For Ba2TiRuO6 (P4/mmm), the aim is a density of 6.67 g/cm³, within 0.01 g/cm³. The question is what pressure gets there, and CHGNet 0.3.0 calculations in the chgnet package answer it. Here the choice is restricted: a run can be set up at 0, 2, 4 and 6 GPa, but nowhere else.

The search opens at 0 GPa, with a result of 6.52 g/cm³.

It is well established that pressure raises the density. Given that the current value is too low, 2 GPa is the natural next choice, and it yields 6.59 g/cm³.

Drawing a straight line through the last two results points to roughly 4.3 GPa. The closest setting on offer, 4 GPa, yields 6.67 g/cm³.

This lands close enough to the target of 6.67 g/cm³, and the search stops there.

Here are all of those runs side by side, in the order in which they were carried out.

```
pressure (GPa)  density (g/cm³)
0                          6.52
2                          6.59
4                          6.67
```